Which of 11 crystals of space group Pmma has a band gap of 1.5 eV, within 0.1 eV, is determined by calculating the band gap for one candidate at a time with HSE06 in VASP. Before these calculations, the structures were relaxed with PBEsol.

Values of mean atomic mass, already known, are tabulated for the candidates below.

| candidate | mean atomic mass (u) |
|---|---|
| ScInN2 | 46.9 |
| TiGeO4 | 30.7 |
| Sr6GeSnO2 | 74.9 |
| Te | 127.6 |
| HfTiO4 | 48.4 |
| CsAuTe | 152.5 |
| Na2Mg2SbAs | 48.5 |
| ZrTiO4 | 33.8 |
| BaSrTi2O6 | 41.7 |
| Pb2TeSe | 155.2 |
| KNaLi2Te2 | 55.2 |

For crystals of space group Pmma, earlier results indicate that the band gap is mostly smaller where the mean atomic mass is higher. Candidates are chosen accordingly.

The search starts with HfTiO4, which gives 3.5 eV.

As the last value lies above the target, CsAuTe, with a higher mean atomic mass of 152.5 u, follows. It yields 1.8 eV.

A higher mean atomic mass is sought because the last value is too high. The candidate Pb2TeSe (155.2 u) is taken and gives 0.0 eV.

For the target of 1.5 eV, the mean atomic mass of the wanted crystal is placed between 152.5 u and 155.2 u by the results so far and the search rule. No remaining candidate was found in this range. Of the three runs made, the closest result was given by CsAuTe, at 1.8 eV.